## Finding the strain along [001] under uniaxial stress that gives Ca3SnO (Pm-3m) the wanted volume per atom

At which strain along [001] under uniaxial stress does the volume per atom of Ca3SnO (Pm-3m) come to 22.205 Å³, within 0.006 Å³? Calculations with CHGNet 0.3.0+D3(BJ) in the chgnet package answer this. You may choose from 0, +0.75, +1.5 and +2.25 %, and no other settings are possible.

The first run, at 0 %, gives 22.122 Å³. So far the result is too low, and it is known that stretching a crystal usually gives it more volume. The search therefore continues with +1.5 % and obtains 22.203 Å³. The target of 22.205 Å³ is now met within the tolerance, and the search is complete.